Search for a target band gap among crystals of space group Cm

The aim is to find which of 13 crystals of space group Cm has a band gap of 1.223 eV, within 0.070 eV. The band gap is calculated for one candidate at a time with GFN1-xTB in tblite. Structural relaxation had been carried out beforehand with PBE+D3(BJ).

Each candidate is listed below with its known mean atomic mass.

| candidate | mean atomic mass (u) |
|---|---|
| VMo3SeS7 | 53.52 |
| MoSeS | 68.99 |
| GaB3P2N2 | 24.01 |
| ReMo3Se2S6 | 68.70 |
| AlB5P3N3 | 18.00 |
| W4Se7S | 110.02 |
| W2MoSeS5 | 78.10 |
| WMo3Se4S4 | 76.32 |
| WMoSeS3 | 75.82 |
| WMoSe3S | 91.46 |
| WMo2Se2S4 | 73.55 |
| W4SeS7 | 86.56 |
| ReW2MoS8 | 75.53 |

The choice was guided by earlier results for crystals of space group Cm, in which a higher mean atomic mass mostly comes with a larger band gap. The search begins with WMoSeS3, which gives 1.561 eV. The result is too high, so a crystal with a lower mean atomic mass is chosen next: ReMo3Se2S6, with 68.70 u. It gives 0.000 eV. From the last two results, a linear estimate gives roughly 74.28 u for the mean atomic mass. The candidate left that comes nearest is WMo2Se2S4 (73.55 u). It gives 1.711 eV. The value is above the target, and MoSeS, with a lower mean atomic mass of 68.99 u, is tried next. It gives 1.256 eV. Since the result agrees with 1.223 eV, this crystal is the one that was looked for.